This section follows a search through 12 crystals that contain oxygen for a minimum direct gap of 2.120 eV, with a tolerance of 0.200 eV, where each candidate was calculated in turn with PBEsol+D3(BJ) in SIESTA. Before these calculations, all structures were relaxed with PBE. Known values of the mean atomic mass for all candidates are collected in the following table.

| candidate | structure | mean atomic mass (u) |
|---|---|---|
| MgZn3O4 | P3m1 | 35.6 |
| CsLiH4SO5 | Cm | 21.3 |
| AlGaIn2O6 | P-6m2 | 42.2 |
| CsKH4SO5 | Cm | 24.0 |
| MgPbO2 | P4/nmm | 65.9 |
| GaInO3 | Cm | 46.5 |
| MgBe3O4 | Cm | 14.4 |
| In2SiGeO7 | Cm | 40.2 |
| AlInCdO4 | R3m | 45.5 |
| AlInHgO4 | R3m | 58.1 |
| CsCuH4SO5 | Cm | 26.0 |
| CsAgH4SO5 | Cm | 29.7 |

For crystals that contain oxygen, previous results indicate that the minimum direct gap is mostly smaller when the mean atomic mass is higher, and the search made use of this. The first candidate is AlGaIn2O6, whose minimum direct gap comes out as 1.774 eV. Since the result lies below the target, the next candidate has a lower mean atomic mass. It is In2SiGeO7, at 40.2 u, and it gives 2.055 eV. This is the crystal that was sought, and the search ends here.